Searching oxygen interstitials for a crystal with a chosen defect formation energy

One of 13 oxygen interstitials is wanted with a defect formation energy of -5.97 eV, within 0.40 eV. Candidates are calculated one at a time with PBEsol, using Quantum ESPRESSO. Earlier calculations already provide the maximum shift of a host atom of each candidate, listed in the table below.

```
candidate  crystal structure                                                                   defect  max. shift of a host atom (Å)
Zr3ZnCu2               Fd-3m                                         O interstitial, cell of 25 atoms                            0.0
Al2AsP                 P-4m2                                         O interstitial, cell of 33 atoms                            0.4
ZrZn               CsCl type                                         O interstitial, cell of 33 atoms                            0.4
Ba2CuClO2               R-3m                                         O interstitial, cell of 25 atoms                            0.2
BaSrTi2O6               I4mm                                         O interstitial, cell of 31 atoms                            0.7
Zr3CN                    R-3                                         O interstitial, cell of 31 atoms                            0.1
ZrTiMn2O6                 R3                                         O interstitial, cell of 41 atoms                            1.0
GeO2                    Pbcn                                         O interstitial, cell of 25 atoms                            0.5
SiO2                  rutile                                         O interstitial, cell of 49 atoms                            0.6
Al3Ga2BN6               P31m                                         O interstitial, cell of 37 atoms                            0.5
WMo7N8                    Cm                                         O interstitial, cell of 33 atoms                            0.7
TiN                     Immm  O interstitial, +1% biaxial strain in the (110) plane, cell of 33 atoms                            0.3
RuB2                    Pmmn                                         O interstitial, cell of 25 atoms                            0.4
```

In earlier calculations on oxygen interstitials, a larger maximum shift of a host atom has mostly been accompanied by a higher defect formation energy, which gives the search a sensible direction.

For the O interstitial in Al2AsP, the first crystal tried, the result is -1.97 eV. Since the value is above the target, the search moves to a crystal with a smaller maximum shift of a host atom, namely the O interstitial in Zr3CN (0.1 Å), which gives -5.86 eV. That is within the tolerance, so this crystal is the one the search was looking for, found after two runs.